A crystal with a band gap of 1.709 eV, to within 0.200 eV, is to be found among 12 crystals with the wurtzite structure. Each candidate is calculated in turn with G0W0@PBEsol in VASP. The crystal structures had been relaxed with PBEsol before these calculations.

Below, the mean atomic mass, already known for every candidate, is listed.

| candidate | mean atomic mass (u) |
|---|---|
| LiF | 12.97 |
| SnC | 65.36 |
| BP | 20.89 |
| AgH | 54.44 |
| ZnS | 48.72 |
| BeS | 20.54 |
| CuH | 32.28 |
| SiC | 20.05 |
| SiGe | 50.36 |
| BeTe | 68.31 |
| ZnSe | 72.18 |
| BN | 12.41 |

Earlier results for crystals with the wurtzite structure show that those with a higher mean atomic mass mostly have a smaller band gap. This was used to guide the choice of candidates.

The first candidate is SiC, and its band gap comes out as 3.143 eV. The last value lies above the target. Moving to a higher mean atomic mass, CuH (32.28 u) is calculated, and 1.012 eV is obtained. Since the value is too low, a candidate with a lower mean atomic mass is chosen. BP (20.89 u) gives 1.620 eV. The target 1.709 eV is thereby met, so this crystal was taken as the one looked for.